Finding the biaxial strain in the (0001) plane at which the volume per atom of W4MoN5 (P-6m2) is 10.16 Å³, within 0.03 Å³, took several PBE calculations in CP2K, which I describe below. Bear in mind that the calculations can be set up at -2, -1, 0, +1 and +2 % and at no other settings.

I started at +2 % and got 10.56 Å³. Since the value was too high and stretching a crystal usually gives it more volume, the sensible next step was +1 %. It gave 10.42 Å³. A straight line through the last two runs reaches the target at about -0.9 %, and the nearest setting available is -1 %, which gave 10.15 Å³. This run, at -1 %, gave 10.15 Å³, which is close enough to 10.16 Å³, and so three runs were enough.

For reference, the table below lists every run from above in the order it was done.

```
strain (%)  volume per atom (Å³)
2                          10.56
1                          10.42
-1                         10.15
```